## Strain along [001] under uniaxial stress needed for a chosen maximum zone-centre phonon frequency without LO shift in B2AsN (P-4m2)

This search finds the strain along [001] under uniaxial stress for which the maximum zone-centre phonon frequency without LO shift of B2AsN (P-4m2) equals 843.4 cm⁻¹ within 0.8 cm⁻¹. Calculations: PBEsol, VASP. The search is limited to -1.6, -0.8, 0, +0.8 and +1.6 %. Runs at other settings are not possible.

We start at 0 %. The result is 836.0 cm⁻¹. That is too low. We need a second point to see the trend and choose +1.6 %. The result is 827.3 cm⁻¹. A straight line through the last two runs reaches the target near -1.36 %. The closest available setting is -1.6 %, which gives 843.1 cm⁻¹. That is close enough to 843.4 cm⁻¹. The search stops after three runs.